### Finding the share of Zn replaced by Mg that gives Zn4Cd4Te5Se3 (Pm) a chosen Poisson's ratio

Our goal: tune the share of Zn replaced by Mg until the Poisson's ratio of Zn4Cd4Te5Se3 (Pm) comes to 0.326, to within 0.001. Each run is a PET-OMat-S calculation done in UPET. The list of possible settings is short: 25, 50, 75 and 100 %. Nothing outside that list can be run.

First we try 75 %. The result is 0.334. That is too high, and from one run we can't tell which way to go. So we try 25 % as well, which gives 0.317. If we draw a straight line through the last two points, it hits the target near 51 %. So we run at 50 %, the closest available setting, and get 0.326. Close enough, so no further runs are needed.